Finding the share of C replaced by B that gives Si3Ge2C (Cm) a chosen lattice parameter b

At which share of C replaced by B does the lattice parameter b of Si3Ge2C (Cm) reach 3.622 Å, within 0.003 Å? Calculations with r2SCAN in the unnamed plane-wave code answer this. For this question the available settings are 0, 8.33, 16.67 and 25 %. No other values can be computed.

Starting at 8.33 %, the calculation gives 3.613 Å.

This is too low. With only one run, the direction is not yet known, so a second run is made at 0 %. It gives 3.628 Å.

The search ends without a match. The target, 3.622 Å, lies between the results of the neighbouring settings 0 % and 8.33 %, and both miss it by more than the tolerance. The nearest is 0 % at 3.628 Å, and linear interpolation places the target near 3.3 %.